### Tuning Si2Pb (C2/m) to a set strain normal to the plane through the biaxial strain in the (001) plane

The strain normal to the plane of Si2Pb (C2/m) depends on the biaxial strain in the (001) plane. Which biaxial strain in the (001) plane gives 1.3 %, within 0.1 %? PBE calculations in Quantum ESPRESSO are used to find out. Runs are available only at -1.6, -0.8, +0.8 and +1.6 %.

The search starts at +1.6 %. The result is -1.1 %. The value so far is too low. Since a crystal that is stretched in a plane usually gets thinner across it, the next setting is -0.8 %. It gives 0.6 %.

A straight line through the last two runs reaches the target at about -1.79 %. The nearest setting available is -1.6 %. It gives 1.3 %. This is within the tolerance. The search ends.